Search for a target minimum optical phonon frequency among crystals of space group P-43m

Aim: find which of 13 crystals of space group P-43m reaches a minimum optical phonon frequency of 83 cm⁻¹, give or take 3 cm⁻¹. Method r2SCAN, program GPAW 26.7.0, one crystal at a time. I collect the mean nearest-neighbour distance of each candidate from earlier calculations in the table below.

```
candidate  mean nearest-neighbour distance (Å)
Ga3AlAs4                                2.4574
Si3Ge5                                  2.4145
Ga3InAs4                                2.4911
SiGe7                                   2.4329
Hg4TeSe3                                2.7149
AlIn3As4                                2.5388
Ge7C                                    2.2336
MgHg3Te4                                2.8187
Si3As4                                  2.4009
TaCu3Te4                                2.6084
In4SbP3                                 2.6054
AlB3As4                                 2.1626
In4As3P                                 2.5978
```

Earlier results for crystals of space group P-43m show that those with a larger mean nearest-neighbour distance mostly have a lower minimum optical phonon frequency. I use this to choose the next candidate.

I begin with Hg4TeSe3 and get 16 cm⁻¹. Too low, so next a crystal with a smaller mean nearest-neighbour distance: Si3Ge5, at 2.4145 Å. It gives 95 cm⁻¹. A straight line through the last two results puts the target at a mean nearest-neighbour distance of about 2.4601 Å. Of the candidates left, Ga3AlAs4 is nearest (2.4574 Å), and it gives 81 cm⁻¹. This is the crystal I was looking for, and the search ends after three runs.